# Finding the biaxial strain in the (001) plane that gives Ba2TiSnO6 (P4/mmm) a chosen mean nearest-neighbour distance

This section searches for the biaxial strain in the (001) plane that gives Ba2TiSnO6 (P4/mmm) a mean nearest-neighbour distance of 2.140 Å, within 0.001 Å, using LDA in SIESTA 5.4.2. Runs are limited to -2.25, -1.5, -0.75 and 0 %, and no other setting can be chosen.

The search begins with a run at 0 %, which gives 2.149 Å. The current value is too high. Since stretching a crystal usually moves its atoms apart, the next setting has to lie on the side that corrects this, which is -0.75 %. It gives 2.140 Å. Since this is close enough to 2.140 Å, within the tolerance, no further runs are needed. The search took two runs in total.